### Searching crystals that contain antimony for a given density

The aim is to find, among 12 crystals that contain antimony, a crystal whose density is 9.476 g/cm³ to within 0.200 g/cm³. Candidates were calculated one after another using MACE-MPA-0 in MACE.

The table below lists the mean atomic mass of each candidate, which is already known.

```
candidate      structure  mean atomic mass (u)
Ga6Sb3As2P          P31m                  80.4
Al5SbAs4             R3m                  55.6
LaSbTe3           P2_1/m                 128.7
Sr2ScSbO6           I4/m                  43.8
InNi2Sb           Pmn2_1                  88.5
NiSbS              P2_13                  70.8
Rb3Sb           P6_3/mmc                  94.5
InAg9SnSb           P4mm                 110.5
In12BiSb4AsP6         Cm                  97.3
Ga2InSb3          C222_1                 103.3
LaCoSb3             C2/m                 112.6
GdAuSb2           P4/nmm                 149.4
```

The selection is guided by earlier results for crystals that contain antimony: in these, a higher mean atomic mass mostly goes with a higher density.

For NiSbS, the first candidate, the calculated density is 6.671 g/cm³.

The next candidate is InAg9SnSb, selected for its higher mean atomic mass of 110.5 u, since the previous value was too low. Its result is 9.381 g/cm³.

This crystal meets the target within the tolerance and is the one sought.